Which of these 11 crystals of four elements has a minimum direct gap of 0.5 eV, within 0.1 eV? We find out by calculating one candidate after another with PBEsol in GPAW.

The table lists the volume per atom of every candidate, taken from earlier calculations.

| candidate | structure | volume per atom (Å³) |
|---|---|---|
| YBi2ClO4 | P4/mmm | 16.256 |
| Ba2LaAg5S6 | C2/m | 22.854 |
| AgBiSeS | P2_1/m | 22.476 |
| LiGaSeS | I2_12_12_1 | 21.629 |
| NaY2CuS4 | Cmcm | 20.876 |
| K3Na3Cu6As4 | Cm | 21.620 |
| Al5InSb4As2 | Cm | 27.681 |
| NaScTi2O6 | P4/mmm | 10.976 |
| Rb4TiPtF12 | P-3m1 | 16.077 |
| CaAlPO | P6_3mc | 17.342 |
| K2TeI3Br3 | R3m | 38.313 |

In earlier results for crystals of four elements, volume per atom and minimum direct gap mostly move in opposite directions: a larger volume per atom, a smaller minimum direct gap. That tells us where to look.

1. The first crystal calculated is Ba2LaAg5S6. Result: 1.4 eV.
2. Too high, so we go to a larger volume per atom: Al5InSb4As2 (27.681 Å³), which gives 0.5 eV.

That matches the target of 0.5 eV, so this crystal is the one, found after two runs.